Adjusting the strain along [010] under uniaxial stress to set the uniaxial stress of MgZn6O7 (C2/m)

We look for the strain along [010] under uniaxial stress that brings the uniaxial stress of MgZn6O7 (C2/m) to -5.3 GPa, with a tolerance of 0.5 GPa. The calculations use MACE-MPA-0+D3(BJ) as implemented in MACE 0.3.16. Runs are only possible at the following settings: -2.4, -1.2, +1.2 and +2.4 %.

A first calculation at -1.2 % yields -2.7 GPa.

It is well established that more stretching needs more tensile stress. With the current value too high, the sensible next choice is -2.4 %, and it yields -5.4 GPa.

Since this lies within the tolerance, no further runs are needed.

Interpolated between the runs, the exact target of -5.3 GPa falls at approximately -2.36 %.